Which of 10 crystals of space group Amm2 that contain oxygen has a density of 5.753 g/cm³ within 0.200 g/cm³? To answer this, candidates were calculated one after another using PBEsol as implemented in VASP.

For all candidates, the mean atomic mass is available beforehand, as listed below.

| candidate | mean atomic mass (u) |
|---|---|
| SrCaTa2O6 | 58.56 |
| Hf3SnO8 | 65.18 |
| MgTaVO6 | 39.13 |
| RuPbSO3 | 64.72 |
| KHf2AsO6 | 56.70 |
| Ba2HfTiO6 | 59.70 |
| Mn2SeSO8 | 29.07 |
| Sr3LaTaAl3O12 | 42.78 |
| CaZr2PbO6 | 52.57 |
| VPb2AsO6 | 63.63 |

For crystals of space group Amm2 that contain oxygen, earlier calculations indicate that the density is mostly higher where the mean atomic mass is higher. This relation informed the order in which candidates were examined.

1. The calculation for Hf3SnO8, the first candidate, gives 9.855 g/cm³.
2. Since the result is too high, a candidate with a lower mean atomic mass was selected, namely Mn2SeSO8 (29.07 u), which gives 3.861 g/cm³.
3. Joining the last two points by a straight line suggests a mean atomic mass of roughly 40.47 u. We therefore calculated MgTaVO6 (39.13 u), the closest of those left, obtaining 4.152 g/cm³.
4. This is too low, so a crystal with a higher mean atomic mass was chosen next: CaZr2PbO6, with a mean atomic mass of 52.57 u. It gives 6.346 g/cm³.
5. The value lies above the target. The next candidate, Sr3LaTaAl3O12, has a lower mean atomic mass of 42.78 u and yields 6.224 g/cm³.

Although the rule guiding the search, combined with the results of five runs, indicates that the desired crystal should have a mean atomic mass of between 39.13 u and 42.78 u, none of the candidates still to be tried lies in that range, and the search therefore ends here. The value closest to the target of 5.753 g/cm³ was 6.224 g/cm³, for Sr3LaTaAl3O12.